We want the strain along [11-20] under uniaxial stress that brings the transverse strain of Ti3Ga (P6_3/mmc) to −0.415 %, give or take 0.050 %. Calculations with rev-vdW-DF2, run in CP2K, are used to find it. The set-up allows -1.5, -0.75, +0.75 and +1.5 % only, so any answer has to come from one of these.

The first run, at +0.75 %, gives −0.270 %. Because a crystal that is stretched in one direction usually shrinks across it, and the current value is too high, +1.5 % is the setting to try next. It gives −0.496 %. Neither +0.75 % nor +1.5 % is close enough, although −0.415 % lies between their results and no setting exists in between. The nearer of the two is +1.5 %, at −0.496 %. A linear estimate gives roughly +1.23 % for the target.